# Tuning the film height of ScSbTeSe2 (single layer) by varying the biaxial strain in its plane

For ScSbTeSe2 (single layer), find the biaxial strain in its plane that gives a film height of 6.716 Å, within 0.007 Å. Method TPSS, program VASP 6.6.1. Settings other than 0, +0.5, +1 and +2 % cannot be run.

Start at +2 %, giving 6.644 Å. Too low at the first run, which used the outermost setting. The next run therefore uses +0.5 % and gives 6.746 Å. By a linear estimate the target lies at about +0.94 %. Next run at +1 %, the nearest setting: 6.713 Å. That meets the target of 6.716 Å within tolerance after three runs. Search complete.

The runs are collected in the table below, earliest first.

```
strain (%)  height (Å)
2                6.644
0.5              6.746
1                6.713
```